At which biaxial strain in the (001) plane does the maximum zone-centre phonon frequency without LO shift of ScAlN2 (P4/mmm) reach 609.0 cm⁻¹, within 1.0 cm⁻¹? Calculations with PBE in VASP answer this. Results can be obtained at -2, -1, 0, +1 and +2 % only.

The first run is at 0 % and gives 616.0 cm⁻¹.

The value is too high. A single run gives no direction, so the next try is at −1 %. The result is 608.9 cm⁻¹. This is within the tolerance of the target. The search ends with two runs in total.